I need the strain along [0001] under uniaxial stress at which Ta2WN3 (P-6) has a volume per atom of 11.342 Å³, with a tolerance of 0.006 Å³. To find it I ran PBE calculations in VASP 6.6.1 at several settings. My runs are limited to -2.25, -1.5, -0.75 and 0 %.

Starting point: 0 %, with a result of 11.379 Å³.

The value so far is too high. Since stretching a crystal usually gives it more volume, I moved to −0.75 %, which gave 11.341 Å³.

This value is acceptable, and I stopped the search.